# Selecting among crystals that contain molybdenum by formation energy

This memo describes a search among 10 crystals that contain molybdenum for a crystal whose formation energy is -0.796 eV/atom, within 0.020 eV/atom. Each candidate is calculated in turn with MACE-MPA-0+D3(BJ) in MACE.

From earlier calculations, the volume per atom is already known for each candidate. The values are as follows.

<table>
<tr><th>candidate</th><th>volume per atom (Å³)</th></tr>
<tr><td>WMo3Se8 (Imm2)</td><td>20.49</td></tr>
<tr><td>WMoTeSe3 (P2/m)</td><td>21.70</td></tr>
<tr><td>W2MoSe3S3 (Cm)</td><td>19.02</td></tr>
<tr><td>WMoTe2S2 (P-6m2)</td><td>20.79</td></tr>
<tr><td>Mo2TeSe2S (P3m1)</td><td>20.54</td></tr>
<tr><td>WMo3S8 (Imm2)</td><td>17.86</td></tr>
<tr><td>WMoTeSe3 (C2/m)</td><td>21.60</td></tr>
<tr><td>Mo2SeS3 (P2_1/m)</td><td>18.35</td></tr>
<tr><td>MoTeSe (R3m)</td><td>22.11</td></tr>
<tr><td>W3MoTeSe3S4 (Pm)</td><td>19.65</td></tr>
</table>

Among crystals that contain molybdenum, a larger volume per atom has mostly gone together with a higher formation energy in earlier results, and the search uses this to choose the next candidate.

The first candidate is MoTeSe, and its formation energy comes out at -0.468 eV/atom. The result is above the target. We therefore move to a crystal with a smaller volume per atom, namely W3MoTeSe3S4 (19.65 Å³), which gives -0.702 eV/atom. From the last two results, a straight line reaches the target at a volume per atom of roughly 18.66 Å³. The remaining candidate closest to this is Mo2SeS3, at 18.35 Å³, and it gives -0.914 eV/atom. A linear estimate from the last two results places the target near a volume per atom of 19.07 Å³. The closest remaining candidate is W2MoSe3S3 (19.02 Å³), which gives -0.792 eV/atom. This crystal meets the requirement, and the search ends here.